Which of the crystals of space group I4/mmm that contain oxygen has the wanted maximum zone-centre phonon frequency without LO shift

The aim is to find, among 12 crystals of space group I4/mmm that contain oxygen, one with a maximum zone-centre phonon frequency without LO shift of 571.13 cm⁻¹, within 20.00 cm⁻¹. Candidates are calculated one at a time with MACE-MPA-0 in MACE.

Values of the volume per atom from earlier calculations are collected below for all candidates.

| candidate | volume per atom (Å³) |
|---|---|
| SrO2 | 14.756 |
| Gd2AsO2 | 18.939 |
| Rb2K2Br2O | 34.436 |
| Sr2SiO4 | 12.379 |
| Ca2Zr2Ni3O8 | 12.708 |
| Mg4Bi2O | 20.298 |
| Ca4Bi2O | 27.402 |
| Hf3Nb2O10 | 10.792 |
| Sr4Bi2O | 32.021 |
| Lu2ZnO4 | 12.015 |
| Pb8Sb4H2O | 26.995 |
| Sr3Ru2Br2O5 | 17.680 |

Earlier results for crystals of space group I4/mmm that contain oxygen show that those with a larger volume per atom mostly have a lower maximum zone-centre phonon frequency without LO shift, and this guides the choice. The search begins with Mg4Bi2O, which gives 383.89 cm⁻¹. Too low. Next comes Ca2Zr2Ni3O8, whose volume per atom is smaller at 12.708 Å³, and it gives 515.55 cm⁻¹. Since the result is too low, Hf3Nb2O10 is chosen for its smaller volume per atom (10.792 Å³). It gives 660.69 cm⁻¹. The last two results, joined by a straight line, suggest a volume per atom near 11.974 Å³. Next is Lu2ZnO4 (12.015 Å³), the closest remaining, with 767.56 cm⁻¹. Contrary to the rule of thumb, the value for Lu2ZnO4 is further from the target, so more than volume per atom matters. The search proceeds. Sr2SiO4 follows, as its volume per atom of 12.379 Å³ is larger and the last result was too high. The result is 578.85 cm⁻¹. This is within the tolerance of the target, so this crystal is the one sought.